The aim is to find which of 15 sheets that contain oxygen has a maximum atomic spin moment of 3.14 μB within 0.10 μB. Calculations with PBEsol in GPAW 26.7.0 treat the candidates one after the other. Earlier calculations give the following values of density of states near the Fermi level for the candidates.

\begin{tabular}{lr}
\hline
candidate & DOS within 0.2 eV of the Fermi level (states/eV per atom) \\
\hline
VO2 & 0.538 \\
MnBrO & 0.359 \\
FeCuO4 & 0.345 \\
V2FeO6 & 0.681 \\
Sr2FeI2O2 & 0.286 \\
FeNiO4 & 0.360 \\
Mn2FeO6 & 0.599 \\
Mn2GeO2 & 0.495 \\
CoO2 & 0.710 \\
V2GeO2 & 0.866 \\
VBrO & 0.800 \\
TiVO4 & 0.566 \\
Sr2CoI2O2 & 0.799 \\
V2SiO2 & 0.900 \\
FeRhO4 & 0.869 \\
\hline
\end{tabular}

The choice of candidates follows a trend seen in earlier results for sheets that contain oxygen. In these, a higher density of states near the Fermi level usually comes with a smaller maximum atomic spin moment.

Our first calculation, for FeCuO4, gives 2.10 μB. Since the result is too low, the next candidate has a lower density of states near the Fermi level. Sr2FeI2O2 (0.286 states/eV per atom) gives 3.07 μB. This crystal fulfils the criterion, which concludes the search.